# Tuning the strain normal to the plane of Al2GaIn3Sb6 (P-4m2) by means of the biaxial strain in the (001) plane

For Al2GaIn3Sb6 (P-4m2), we look for the biaxial strain in the (001) plane giving a strain normal to the plane of 1.3 %, accepting results within 0.2 %. The calculations use MACE-MPA-0 in MACE. No intermediate settings are available, as runs are limited to -2, -1, +1 and +2 %.

The search begins with a run at +2 %. The result is -2.4 %. Because a crystal that is stretched in a plane usually gets thinner across it and the current value is too low, the workflow selects +1 % as the next setting. It returns -1.2 %. The last two runs, joined by a straight line, point to about -1.1 %. Running at the nearest available setting, -1 %, gives 1.2 %. With this value inside the tolerance, the workflow finishes.